We calculate the Fermi velocity of FeCoNi (P3m1) with LDA in SIESTA at several values of the strain along [0001] under uniaxial stress until it equals 2.406 ×10⁵ m/s within 0.010 ×10⁵ m/s. Each structure was first relaxed with PBEsol. The available settings are -2, -1, 0, +1 and +2 %, and no others.

First, at -2 %, the result is 2.247 ×10⁵ m/s.

With the extreme setting the value is too low, which leaves settings on one side only. 0 % comes next and gives 2.346 ×10⁵ m/s.

A straight line through the last two runs reaches the target near +1.2 %. The nearest available setting, +1 %, gives 2.404 ×10⁵ m/s.

The target of 2.406 ×10⁵ m/s is met within the tolerance, and the search stops here.